Choice of pressure for a required band gap in Ge3SO6 (Cmcm)

This memo tracks a search on Ge3SO6 (Cmcm). The pressure is varied until the band gap is 2.712 eV within 0.006 eV. All runs use PBE in GPAW. Geometry relaxation was done with a different method, rev-vdW-DF2, before these calculations. Runs are possible at 0, 1, 2 and 4 GPa only.

We begin at 0 GPa and get 2.752 eV.

Run one was made at an extreme setting and came out too high. That leaves settings on one side only. 2 GPa is next, with a result of 2.713 eV. This is within the tolerance. The search ends after two runs.